Which of 13 crystals of two elements has a band gap of 5.886 eV, within 0.200 eV? We calculate the band gap with HSEsol in VASP, one candidate after another. For the structures, we rely on a prior relaxation with PBE.

The mean atomic mass of each candidate is already known and appears in the following table.

| candidate | mean atomic mass (u) |
|---|---|
| TaTe4 (P4/mcc) | 138.27 |
| HfO2 (I4_1/amd) | 70.16 |
| Mg2Ge (antifluorite) | 40.41 |
| AlSb (rock salt) | 74.37 |
| ZrO2 (Pca2_1) | 41.07 |
| CdSb (NiAs type) | 117.09 |
| PbF2 (fluorite) | 81.73 |
| HgF2 (fluorite) | 79.53 |
| Zr8O13 (R-3) | 44.66 |
| MgO (rock salt) | 20.15 |
| GeSe2 (I-42d) | 76.86 |
| GeO2 (I-4m2) | 34.88 |
| LiCl (rock salt) | 21.20 |

Earlier results establish a rule that holds for crystals of two elements: as the mean atomic mass rises, the band gap mostly falls. This rule steers the search.

Our first calculation, for Zr8O13, gives a band gap of 1.224 eV. Since the result is too low, the next candidate has a lower mean atomic mass. We choose MgO (20.15 u) and obtain 6.074 eV. The value lies within the tolerance, so this is the crystal in question and no further candidates need checking.